Which strain along [001] under uniaxial stress gives AlInP2 (P-4m2) a uniaxial stress of 0.4 GPa, within 0.1 GPa? Runs with PBEsol+D3(BJ) in SIESTA 5.4.2 settle the question. Calculations are available only at the following settings: -1, -0.5, +0.5 and +1 %.

Starting at -0.5 %, the value comes out as -0.3 GPa.

The result is too low, and because more stretching needs more tensile stress, the next setting is +1 %. It yields 0.7 GPa.

A straight line through the last two runs reaches the target at about +0.55 %. The nearest available setting, +0.5 %, gives 0.3 GPa.

The target of 0.4 GPa is thus met within the tolerance, and the search stops here.